At which biaxial strain in the (001) plane does the band gap of AlIn3P4 (P-43m) come to 0.815 eV, within 0.030 eV? The question was answered with PBE calculations carried out in CP2K. Runs are available at -2.4, -1.2, 0, +1.2 and +2.4 % and at no other settings, which means the setting in question can only be one of these.

Starting at 0 %, the calculation gives 1.008 eV. Since the value is too high and one run cannot indicate the direction, a second calculation is carried out at -1.2 %, with a result of 1.044 eV.

That step led in the wrong direction, and a run on the opposite side, at +1.2 %, yields 0.871 eV. Drawing a straight line through the two most recent points puts the target at roughly +2.0 %, and the run at +2.4 %, the nearest available setting, yields 0.739 eV. The search ended without a setting inside the tolerance. Between the neighbouring settings +1.2 % and +2.4 %, the results bracket 0.815 eV, yet both miss it by too much. The closest is +1.2 % with 0.871 eV, while linear interpolation places the target near +1.7 %.

Taken together, the runs described above are summarized below in the order of their execution.

\begin{tabular}{lr}
\hline
strain (\%) & band gap (eV) \\
\hline
0 & 1.008 \\
-1.2 & 1.044 \\
1.2 & 0.871 \\
2.4 & 0.739 \\
\hline
\end{tabular}